The question is at which pressure the mean nearest-neighbour distance of Si7Sn (R3) reaches 2.375 Å, within 0.002 Å. I answered it with PET-OMat-S calculations in UPET. Any run would have to use one of 0, 1.5, 3, 4.5 and 6 GPa.

I started at 0 GPa. That gives 2.390 Å. The current value is too high. The relevant fact here is that pressure usually brings the atoms closer together. Following it, the next setting is 1.5 GPa. That run gives 2.383 Å. A linear estimate through the last two runs points to about 3.2 GPa. 3 GPa is the nearest setting available, and it gives 2.374 Å. That is close enough to the target of 2.375 Å, and I stopped there.